Picking a crystal by effective electron mass from among crystals that contain gallium

Which of these 11 crystals that contain gallium has an effective electron mass of 0.034 mₑ? We accept anything within 0.008 mₑ and check candidates one by one with GLLB-SC calculations in GPAW 26.7.0. Before any of this, the structures had already been relaxed with r2SCAN. Here is the band gap for each candidate, known from earlier calculations:

```
candidate  structure  band gap (eV)
Ga2TeSe2          P1          2.095
GaIn3P4         Amm2          1.299
Ga2HgS4         Aem2          2.144
Ga3Os       P4_2/mnm          1.165
ZnAlGaS4         I-4          4.831
Al2GaN3         C222          5.133
AlGa3Sb4        P3m1          0.347
NaGaTe2        I-42d          2.789
Ga2HgSe4         I-4          1.843
Ga4As3F3          Cm          1.571
Sr2GaSbO6      Fm-3m          3.164
```

Earlier results for crystals that contain gallium show that those with a larger band gap mostly have a larger effective electron mass, and we use this to guide the choice.

We start with Ga4As3F3, and its effective electron mass comes out as 0.105 mₑ. Too high. Ga3Os, whose band gap is 1.165 eV, is smaller in band gap and gives 0.629 mₑ. That went the wrong way: Ga3Os took us away from the target. The band gap is only a rough guide. We need a lower result, so we take AlGa3Sb4, with a smaller band gap of 0.347 eV. The calculation gives 0.035 mₑ. This is the crystal we were looking for, so the search ends here.